A search over pressure for a chosen density of YAlInN3 (I4mm)

To find the pressure at which YAlInN3 (I4mm) had a density of 6.519 g/cm³, within 0.020 g/cm³, a series of LDA calculations was run in CP2K 2026.2. Runs were possible at 0, 2.5, 5, 7.5 and 10 GPa and at no intermediate or further settings.

At 0 GPa, the first run gave 6.400 g/cm³.

Because pressure raises the density, and the value obtained so far was too low, the appropriate next setting was 5 GPa. It gave 6.564 g/cm³.

Drawing a straight line through the last two results placed the target near 3.6 GPa. The closest setting available was 2.5 GPa, and it gave 6.484 g/cm³.

For 2.5 GPa and 5 GPa, two neighbouring settings, the results enclosed the target of 6.519 g/cm³ without either coming within the tolerance. I therefore recorded 2.5 GPa as the closest, with 6.484 g/cm³. Along a straight line between the two results, the target was reached at about 3.6 GPa.

Each run described above appears in the table below, ordered by when it was made.

```
pressure (GPa)  density (g/cm³)
0                         6.400
5                         6.564
2.5                       6.484
```